I looked for a crystal among 11 crystals that contain indium whose formation energy is -0.4300 eV/atom to within 0.0200 eV/atom, computing one at a time with HSE06 in the unnamed plane-wave code.

Each candidate's mean atomic mass is known in advance:

| candidate | mean atomic mass (u) |
|---|---|
| In2Ag2TeSe3 (C2) | 101 |
| In2CuAgS4 (I-4) | 66 |
| InPt7 (Fm-3m) | 185 |
| In7Au4Sb (P-43m) | 143 |
| InCuTe2 (I-42d) | 108 |
| In2Ni6C (Fm-3m) | 66 |
| In4Cu4TeSe3S4 (P1) | 75 |
| LiInS2 (I-42d) | 46 |
| AlInCu2SeS3 (P1) | 56 |
| Zn3In3AsP2Te3 (Cm) | 88 |
| In4AuPd (P4/mmm) | 127 |

Going by past results for crystals that contain indium, those with a higher mean atomic mass mostly show a higher formation energy, and the candidate is chosen accordingly. Starting with LiInS2: -1.0775 eV/atom. Fell short. Next, In7Au4Sb, whose mean atomic mass is higher at 143 u, gives -0.2374 eV/atom. A straight line through the last two results puts the target at a mean atomic mass of about 121 u. Closest among those left is In4AuPd (127 u), which gives -0.4112 eV/atom. So this one matches -0.4300 eV/atom, and the search ends here.